For Na6ICl5 (Cmmm), the band gap is to be brought to 5.614 eV, within 0.004 eV, by varying the biaxial strain in the (001) plane. Calculations with HSE06@PBE in GPAW supply the values. The geometries come from an earlier relaxation with PBEsol. No setting other than 0, +0.5, +1 and +1.5 % is available for a run.

The first run, at 0 %, gives 5.698 eV. A value too high at the extreme setting leaves settings on one side only. Of these, +1 % comes next. Its result is 5.643 eV. The last two runs, joined by a straight line, meet the target near +1.53 %. Of the available settings, +1.5 % is closest. It gives 5.615 eV. This meets the tolerance. The search is complete.